Among 10 films with (11-20) faces that contain gold, a crystal with a work function of 4.564 eV within 0.030 eV is sought. The candidates are calculated one after another with PBE in VASP. Earlier calculations provide the mean nearest-neighbour distance for each candidate, as summarized below.

<table>
<tr><th>candidate</th><th>crystal structure</th><th>film</th><th>mean nearest-neighbour distance (Å)</th></tr>
<tr><td>InAu2BiSb2(11-20)</td><td>R3m</td><td>9.3 Å</td><td>2.7906</td></tr>
<tr><td>CuAuSnBi(11-20)</td><td>P3m1</td><td>6.7 Å</td><td>2.7065</td></tr>
<tr><td>NiAuSb2(11-20)</td><td>P-3m1</td><td>8.4 Å</td><td>2.5946</td></tr>
<tr><td>AgAu(11-20)</td><td>WC type</td><td>5.8 Å</td><td>2.7754</td></tr>
<tr><td>AuSbTe2(11-20)</td><td>R3m</td><td>8.3 Å</td><td>2.7428</td></tr>
<tr><td>InAu2SnSb2(11-20)</td><td>R3m</td><td>9.7 Å</td><td>2.8142</td></tr>
<tr><td>HfCdAu2Sn2(11-20)</td><td>R3m</td><td>6.9 Å</td><td>2.8068</td></tr>
<tr><td>YZn4Au(11-20)</td><td>P6/mmm</td><td>8.8 Å</td><td>2.6999</td></tr>
<tr><td>GaAuAsP(11-20)</td><td>R3m</td><td>3.9 Å</td><td>2.3537</td></tr>
<tr><td>NiAuSn2(11-20)</td><td>P-3m1</td><td>8.4 Å</td><td>2.6158</td></tr>
</table>

The choice of candidates was guided by earlier results for films with (11-20) faces that contain gold, according to which those with a larger mean nearest-neighbour distance mostly show a smaller work function. Calculation of HfCdAu2Sn2(11-20) as the first candidate yields 4.360 eV. The result lies below the target. Accordingly, AuSbTe2(11-20), whose mean nearest-neighbour distance of 2.7428 Å is smaller, is calculated next and gives 5.015 eV. A straight line through the last two results places the target at a mean nearest-neighbour distance of about 2.7869 Å. Of the remaining candidates, InAu2BiSb2(11-20) comes nearest (2.7906 Å) and gives 4.282 eV. A straight-line estimate through the latest two results gives a mean nearest-neighbour distance of about 2.7722 Å. Of the candidates not yet calculated, AgAu(11-20) lies nearest, at 2.7754 Å, and yields 4.557 eV. This crystal is therefore the one that was sought, and the search was concluded after four runs.